Which of the 15 crystals that contain tin has a density of 7.292 g/cm³? A result within 0.200 g/cm³ is accepted, and the density is obtained for each candidate separately from LDA calculations in SIESTA.

The following table gives the known mean atomic mass of every candidate.

| candidate | mean atomic mass (u) |
|---|---|
| ZnSnO2 (P4mm) | 54.0 |
| Si9Sn (I-4m2) | 37.1 |
| TiTaSn2O6 (Pmm2) | 56.2 |
| Sn5Se3S2 (R-3m) | 89.5 |
| SnPb3S4 (Pm) | 108.6 |
| MgCdSn2O4 (Pm) | 54.8 |
| K2Mg5Sn3 (I4/mmm) | 55.6 |
| Tl4SnS4 (P-43m) | 118.3 |
| Si2SnO6 (C222) | 30.1 |
| Mo2Sn2Se7S (P3m1) | 84.5 |
| TiSnTe4 (P-3m1) | 112.8 |
| Cu2ZnSnS4 (Aem2) | 54.9 |
| SnSeS (P3m1) | 76.6 |
| Si3Ge3Sn2 (Pm) | 67.4 |
| HgSnPb2Te3Se (Pm) | 149.4 |

Among crystals that contain tin, a higher mean atomic mass has mostly been found to go with a higher density. The choice of candidates is guided accordingly.

For ZnSnO2, taken first, the density comes out as 5.683 g/cm³. Since the result falls short of the target, the next candidate should have a higher mean atomic mass. Sn5Se3S2 is chosen (89.5 u), and 5.905 g/cm³ is obtained. As the result is too low, Tl4SnS4 is taken next, its mean atomic mass of 118.3 u being higher. The calculation gives 7.141 g/cm³. The crystal sought has thus been found, after three runs.